Target: a density of 3.255 g/cm³ for SiC (wurtzite), within 0.004 g/cm³, set by pressure. Runs use PBE in VASP 6.6.1. The choice of setting is restricted to 0, 1.5, 3 and 6 GPa.

The search begins at 0 GPa, giving 3.172 g/cm³. The value so far is too low. Since pressure raises the density, the next setting is 3 GPa, which gives 3.216 g/cm³. The last two runs, joined by a straight line, reach the target at about 5.7 GPa. The run at 6 GPa, the nearest setting, yields 3.258 g/cm³. The target 3.255 g/cm³ is met within the tolerance, which ends the search after three runs.